The task: find the biaxial strain in its plane at which TaS2 (single layer) has a maximum zone-centre phonon frequency without LO shift of 368.2 cm⁻¹, give or take 0.9 cm⁻¹. Each trial is a PBEsol calculation run in Quantum ESPRESSO. The available settings are limited to 0, +0.75, +1.5 and +3 %.

Our first try is at 0 %, and it comes out at 377.5 cm⁻¹. We began at one end of the range and got a value above the target. The search can only continue in one direction now. Trying +1.5 % gives 368.1 cm⁻¹. We are within the tolerance now, and the search stops.